For MgFe4NiO8 (R3m) we ask which biaxial strain in the (0001) plane gives a density of states near the Fermi level of 0.848 states/eV per atom within 0.007 states/eV per atom. The answer comes from a series of BLYP calculations carried out in SIESTA. The crystal structures were relaxed beforehand with a different method, r2SCAN. Our choice is restricted to -2.4, -1.6, -0.8 and 0 %, because these are the only settings at which a run can be done.

Our first calculation is at −1.6 %. It gives 0.928 states/eV per atom.

We are above the target and need a second point to find the direction. At −0.8 % the result is 0.885 states/eV per atom.

Drawing a straight line through the last two points, we expect the target at about −0.11 %. At 0 %, the nearest setting we can use, the result is 0.847 states/eV per atom.

This matches the target of 0.848 states/eV per atom within the tolerance, so the search stops after three runs.